A crystal with an electronic permittivity of 5.3, within 0.2, was searched for among 9 crystals of two elements. To this end, the electronic permittivity was computed with VASP 6.6.1, using PBE+D3(BJ), for one candidate at a time. The crystal structures had been relaxed beforehand with PBEsol.

The following table lists the candidates together with their band gap, taken from earlier calculations.

<table>
<tr><th>candidate</th><th>band gap (eV)</th></tr>
<tr><td>Si3N4 (P6_3/m)</td><td>4.31</td></tr>
<tr><td>ZnTe (zinc blende)</td><td>1.34</td></tr>
<tr><td>CaF2 (fluorite)</td><td>7.42</td></tr>
<tr><td>AlF3 (R-3c)</td><td>7.82</td></tr>
<tr><td>CaF2 (Pmc2_1)</td><td>6.42</td></tr>
<tr><td>CsI (rock salt)</td><td>4.04</td></tr>
<tr><td>Si3N4 (Fd-3m)</td><td>3.40</td></tr>
<tr><td>Si3N4 (I-43d)</td><td>4.10</td></tr>
<tr><td>SiC (zinc blende)</td><td>1.36</td></tr>
</table>

For crystals of two elements, earlier results indicate that the electronic permittivity is mostly lower when the band gap is larger. This relation was applied in selecting the candidates.

1. A value of 2.0 was obtained for the first candidate, AlF3.
2. As the value was too low, Si3N4 (P6_3/m) was taken next because of its smaller band gap of 4.31 eV. A value of 4.2 was obtained.
3. A crystal with a smaller band gap was required, since the result was too low. For Si3N4 (Fd-3m), with 3.40 eV, the calculation yielded 5.2.

Since this result lies within the tolerance, the search was concluded with this crystal.